### Finding the share of Al replaced by Si that gives Al5CoNi4 (Cmmm) a target volume per atom

We determine the share of Al replaced by Si at which Al5CoNi4 (Cmmm) has a volume per atom of 11.31 Å³. The tolerance is 0.05 Å³. Calculations use MACE-MPA-0 as implemented in MACE. Calculations are available only at 0, 40, 60, 80 and 100 %.

The first run, at 80 %, gives 11.16 Å³. This is below the target. We probe a second setting, 100 %, to find the trend. The result is 10.98 Å³. A linear estimate from the last two runs points to about 63 %. We run the closest available setting, 60 %. This yields 11.31 Å³. It matches 11.31 Å³ within the tolerance. The search ends after three runs.